Which of 11 crystals of space group C2/m has a density of 6.966 g/cm³, within 0.100 g/cm³? The density is calculated with vdW-DF-C09 in SIESTA, one candidate at a time.

The mean atomic mass of the candidates, known in advance, is listed below.

| candidate | mean atomic mass (u) |
|---|---|
| AlBP2 | 24.93 |
| ZrHf2Se6 | 102.45 |
| TiNbV2O8 | 30.89 |
| Si3GeO8 | 23.74 |
| Si3CO8 | 18.69 |
| HfNb2MoC4 | 63.54 |
| ZrPtSe2S2 | 84.73 |
| AgBiCl4 | 76.44 |
| Sb2S3 | 67.94 |
| CoNi3Si8 | 38.31 |
| TiSn2Se2S4 | 63.50 |

Among crystals of space group C2/m, a higher mean atomic mass has mostly gone with a higher density in earlier results, and the search uses this as a guide.

For the first candidate, AlBP2, the density comes out as 2.706 g/cm³.

This is too low, so the next candidate has a higher mean atomic mass: ZrHf2Se6, at 102.45 u. It gives 6.951 g/cm³.

Its result meets the target of 6.966 g/cm³ within the tolerance, and the search among the crystals ends.